# Matching a wanted electron affinity within films with (100) faces that contain fluorine

The aim here is to find, among 9 films with (100) faces that contain fluorine, one with an electron affinity of 2.528 eV to within 0.060 eV. Each candidate gets its own r2SCAN calculation in VASP, one after the other. The crystal structures were relaxed beforehand with PBEsol.

Here is the band gap of every candidate, as found in earlier calculations.

```
candidate	crystal structure	film	band gap (eV)
NaMgF3(100)	Pnma	11.0 Å	6.8
BaCdAsF(100)	P4/nmm	13.1 Å	1.3
CsHF2(100)	I4/mcm	15.3 Å	7.2
BaIF(100)	P4/nmm	9.2 Å	4.5
Sr2Zn2BiAsF2(100)	–	8 Å, Bi at the surface	0.3
Sr2Zn2SbAsF2(100)	–	8 Å, Sb at the surface	0.7
SrZnAsF(100)	–	8 Å, As at the surface	1.5
Sr2Zn2AsPF2(100)	–	8 Å, P at the surface	1.6
SrZnNF(100)	P4/nmm	5.5 Å	1.0
```

Among films with (100) faces that contain fluorine, a larger band gap has mostly gone with a smaller electron affinity in earlier results, so that is our guide here.

1. We began with BaIF(100), whose electron affinity comes out at 0.982 eV.
2. The value is too low, so we went for Sr2Zn2BiAsF2(100), which has a smaller band gap of 0.3 eV. It gives 2.534 eV.

So this is the crystal we were looking for, and the search ends after two runs.